Adjusting biaxial strain in the (0001) plane to obtain a given mean nearest-neighbour distance for Zr5Hf2N7 (R-3m)

At which biaxial strain in the (0001) plane does the mean nearest-neighbour distance of Zr5Hf2N7 (R-3m) come to 2.2763 Å, within 0.0007 Å? I settle this with SevenNet-0 calculations in SevenNet. The protocol allows runs at -2.25, -1.5, -0.75 and 0 % and at no other settings.

I start at 0 %. The result is 2.2812 Å. The last run left the value too high. Given that stretching a crystal usually moves its atoms apart, the next setting should be −1.5 %. With it I get 2.2718 Å. The linear estimate from the last two runs is about −0.78 %. The closest setting is −0.75 %. It gives 2.2765 Å. This meets the target of 2.2763 Å: at −0.75 %, the value is 2.2765 Å. The search took three runs.